We want the share of Hf replaced by Zr that brings the density of HfB2 (P6/mmm) to 6.2 g/cm³, to within 0.3 g/cm³. Calculations with PET-OMAD-S in UPET 0.3.1 are used to find it. In this workflow the setting can take the values 0, 33.3, 66.7 and 100 % and nothing in between.

A first run at 33.3 % yields 9.6 g/cm³. This is above the target, and one run does not show which way to go, so a second run is made at 66.7 %. It gives 7.9 g/cm³. The last step went the right way but not far enough, so the next run is at 100 %, further on. It gives 6.2 g/cm³. With that, the target is reached within the tolerance and the workflow stops.

Here is the full list of runs, kept in the same order as they were made.

```
share replaced (%)	density (g/cm³)
33.3	9.6
66.7	7.9
100	6.2
```